**Finding the biaxial strain in the (111) plane that gives CsRbSnI6 (F-43m) a chosen density**

The task is to find the biaxial strain in the (111) plane that brings the density of CsRbSnI6 (F-43m) to 4.822 g/cm³, within 0.010 g/cm³. Each run is a PBEsol calculation in the unnamed code. Runs are available only at -1.5, -0.75, 0, +0.75 and +1.5 %.

We begin at 0 %. The result is 4.792 g/cm³. So far the value is too low. We know that stretching a crystal usually lowers its density. The search therefore moves to -0.75 %. The result is 4.843 g/cm³. No available setting meets the target of 4.822 g/cm³. The neighbours -0.75 % and 0 % bracket it. Both results miss by more than the tolerance. The nearer one is -0.75 %, at 4.843 g/cm³. Between the two, a straight line crosses the target near -0.44 %.